Using r2SCAN+rVV10 in the unnamed plane-wave code, we calculate the volume per atom of 16 crystals of space group I-42m that contain oxygen one by one until one reaches 8.931 Å³ within 0.200 Å³.

The candidates and their known mean atomic masses are listed below.

```
candidate  mean atomic mass (u)
Be3CdO4                   25.43
Be3HgO4                   36.45
KTi2BiO6                  43.98
LaScGa2O6                 41.93
SrSn2PbO6                 62.82
KLaTi2O6                  36.97
SrLaTi2O6                 41.83
ZrHf3O8                   62.89
KGe2BiO6                  48.93
LaLuGa2O6                 54.93
Be3CoO4                   18.75
LaGa2BiO6                 58.33
SrCaSn2O6                 46.11
ZnBe3O4                   19.55
MgBe3O4                   14.42
SrLaNb2O6                 50.83
```

For crystals of space group I-42m that contain oxygen, earlier results link a higher mean atomic mass mostly to a larger volume per atom. The next candidate is chosen accordingly.

We start with Be3CdO4. Its volume per atom comes out as 8.666 Å³. Too low. We move to a higher mean atomic mass and take Be3HgO4 (36.45 u), which gives 8.912 Å³. That matches the target of 8.931 Å³, so this crystal is the one sought. The search ends after two runs.